Calculations with PET-OMAD-S in UPET are used to find the share of Pd replaced by Ir at which the shear modulus of Pd (fcc) comes to 32 GPa, allowing a deviation of 10 GPa. Only the settings 0, 25, 50, 75 and 100 % are accessible to calculation.

The search begins at 25 %, where the value obtained is 94 GPa. The result lies above the target. To establish which way to move, a second run is made at 50 %, yielding 127 GPa. The last step was in the wrong direction. A run on the opposite side, at 0 %, gives 32 GPa. The result is thus close enough to the target, and the search is complete after three runs.